**A search among crystals that contain hafnium for a crystal with a given density**

We look for a crystal among 13 crystals that contain hafnium whose density is 7.2 g/cm³, to within 0.2 g/cm³. Each candidate is calculated separately with PBEsol, using VASP.

We already know the mean atomic mass of all candidates, as listed here.

```
candidate           mean atomic mass (u)
Hf2PbSb4 (I4/mmm)                    150
HfTeSe (P3m1)                        128
KHf2BiO6 (Fm-3m)                      70
HfIn4SiO6 (C2)                        63
HfN (Cmcm)                            96
Hf2C (R-3m)                          123
HfRu3 (Cu3Au type)                   120
HfSiO4 (I4_1/amd)                     45
HfB (zinc blende)                     95
SrHfBr6 (Fm-3m)                       93
LuHf (P4/mmm)                        177
HfO2 (P6/mmm)                         70
HfSiO4 (I-4m2)                        45
```

The choice is guided by earlier results for crystals that contain hafnium. In those, crystals with a higher mean atomic mass mostly show a higher density.

We start with HfN and obtain a density of 12.5 g/cm³.

Since we are above the target, we move to a lower mean atomic mass. HfSiO4 (I4_1/amd), at 45 u, gives 7.0 g/cm³.

This is within tolerance: HfSiO4 (I4_1/amd), with 7.0 g/cm³ (target 7.2 g/cm³, two runs in total).